This section searches 10 crystals of three elements for a crystal with a band gap of 0.4 eV, allowing a deviation of 0.1 eV. Calculations with HSE06 in VASP 6.6.1 are carried out for one candidate after another. Structural relaxation was done separately, with PBE, before the properties were calculated.

The mean atomic mass of each candidate is already known and is listed in the table below.

```
candidate  structure  mean atomic mass (u)
MgPbO2        P4/nmm                 65.88
Sc4InN5         C2/m                 36.47
Ge2Bi2Te5         Cm                133.47
LaAlSe3          R3c                 80.56
AlCuSe2        I-42d                 62.12
Zr3TiS8         Amm2                 48.17
AlIn4Sb5         I-4                109.51
SrAl2S4         Cccm                 38.55
ScInN2         P-3m1                 46.95
ZrTiO4          Cmmm                 33.85
```

Earlier results for crystals of three elements show that those with a higher mean atomic mass mostly have a smaller band gap. This guides the choice of candidates.

For the first candidate, Sc4InN5, the calculated band gap is 1.8 eV. Because the last result is too high, the search moves to a crystal with a higher mean atomic mass, namely MgPbO2 (65.88 u). The result is 2.8 eV. With MgPbO2, the result moves away from the target rather than toward it. The mean atomic mass is evidently not all that counts, and further candidates are needed. Since the result is above the target, a crystal with a higher mean atomic mass is chosen next. This is Ge2Bi2Te5, whose mean atomic mass is 133.47 u, and its result is 0.4 eV. That result is within the tolerance, so this is the crystal that was sought.